### Search over biaxial strain in the (110) plane for a target mean nearest-neighbour distance in Sn (diamond)

The question here is at which biaxial strain in the (110) plane the mean nearest-neighbour distance of Sn (diamond) reaches 2.8319 Å, within 0.0008 Å. We answer it with calculations using PET-OMAD-S in UPET. Results can be looked up for the settings 0, +0.75, +1.5 and +2.25 %, but not for any intermediate setting.

The search begins with a run at 0 %. The result is 2.8272 Å. Given that the value is too low and that stretching a crystal usually moves its atoms apart, the appropriate next setting is +1.5 %. It yields 2.8374 Å. The last two runs, joined by a straight line, point to about +0.69 %. The nearest available setting is +0.75 %. It gives 2.8317 Å. With this result the target of 2.8319 Å is met, and the search ends.